Here we have 14 crystals of three elements, and we want the one whose volume per atom is 7.90 Å³, give or take 1.00 Å³. The volume per atom of each candidate gets calculated with PBE in the unnamed code, one after the other. Each candidate comes with a known mean atomic mass:

```
candidate,structure,mean atomic mass (u)
Ti3PdSi,P4mm,55.6
In2CdO4,spinel,58.0
Lu2Si2O,P4/mmm,84.4
TiNi3Si4,Pmm2,42.0
Zr3SeS2,Cmmm,69.5
In3SbAs2,P6_3mc,102.7
Y3AlN4,Pm-3m,43.7
Al2Te2O,P6/mmm,65.0
VAl4N5,C2/m,22.9
ZnBH6,Fm-3m,10.3
Al3InAs4,I-42m,61.9
Pd3PtSi,P6/mmm,108.5
Mn2RuSe4,P6/mmm,75.3
Lu3HfBe4,Im-3m,92.4
```

Here is what guides the choice: among crystals of three elements, a higher mean atomic mass mostly goes with a larger volume per atom, going by earlier results.

1. The search opens with Pd3PtSi, with a volume per atom of 20.71 Å³.
2. The result exceeds the target, and the search turns to a lower mean atomic mass. The choice is Zr3SeS2, at 69.5 u, which yields 22.69 Å³.
3. Here the rule of thumb fails, since Zr3SeS2 ends up further from the target, so something besides the mean atomic mass plays a part. A candidate with a lower mean atomic mass should bring the value down. The next one is VAl4N5, whose mean atomic mass is 22.9 u, and it gives 8.55 Å³.

So this is the crystal we were looking for.